The question here is the biaxial strain in the (001) plane at which ZnCd2Te2S (Imm2) attains an in-plane stress of −0.5 GPa, within 0.1 GPa, and it is answered by calculations with PET-OMat-S+D3(BJ) in UPET 0.3.1. Runs could be performed at -2, -1, +1 and +2 % and at no other settings.

Starting at +2 %, the value obtained is 0.9 GPa.

Here the value was too high, and more stretching needs more tensile stress. The next setting chosen on that basis was −1 %, giving −0.5 GPa. The result falls within the tolerance, which concluded the search.